The question was at which biaxial strain in the (100) plane the density of AlAg (C2/m) would reach 6.74 g/cm³, within 0.01 g/cm³, and we answered it with EAM calculations in LAMMPS. Only the settings -1, -0.5, 0, +0.5 and +1 % are admissible for the calculations.

We started at 0 % and got 6.70 g/cm³. Since stretching a crystal usually lowers its density, and our value was too low, we went to −0.5 % next. It came out at 6.74 g/cm³. This was close enough to 6.74 g/cm³, so no further runs were needed.